The aim of this part was to find the biaxial strain in the (100) plane at which the minimum optical phonon frequency of Si5GeN8 (Pm) reached 146.4 cm⁻¹, within 0.5 cm⁻¹. To answer this, calculations were run with PBEsol in the unnamed code. Runs were possible only at the settings -3.6, -2.4, -1.2 and 0 %, so the calculations were limited to these values.

The first run, at 0 %, gave 150.6 cm⁻¹. Since the first run had been at the end of the available settings and its value was too high, the remaining candidates all lay on one side. Running -2.4 % next gave 146.6 cm⁻¹. Since this lay within the tolerance, no further runs were needed, and two runs had been made in total.